For O (P4_2/mnm), which pressure brings the refractive index at 193 nm to 1.58, within 0.01? We calculate it with HSE06+D3, using VASP. Only 0, 2, 4, 6 and 8 GPa are possible settings for a run here.

The first run, at 8 GPa, gives 1.66. The first run used an end of the available range and gave a value above the target. Only settings on one side remain, so 6 GPa is run next. It gives 1.62. Fit a straight line to the last two results and the target lands at roughly 4.0 GPa. At 4 GPa, the nearest setting, we get 1.58. The result matches 1.58 within the tolerance, which ends the search after three runs.